**The mean nearest-neighbour distance of CuScO2 (R-3m) as a function of biaxial strain in the (0001) plane, and where it meets the target**

To see at which biaxial strain in the (0001) plane CuScO2 (R-3m) attains a mean nearest-neighbour distance of 1.924 Å, within 0.001 Å, we run a sequence of calculations with CHGNet 0.3.0 in the chgnet package. It is worth stating the constraint explicitly: the only settings available for runs are 0, +1.5, +3 and +4.5 %.

We begin at 0 % and obtain 1.915 Å. The value so far is too low. Since stretching a crystal usually moves its atoms apart, the next setting should lie on the side this indicates, and so we take +3 %, which gives 1.922 Å. If we draw a straight line through the last two points, it meets the target near +3.9 %. We take +4.5 %, the closest setting we have, and obtain 1.925 Å. With this the target of 1.924 Å is reached within the tolerance, and the search ends after three runs.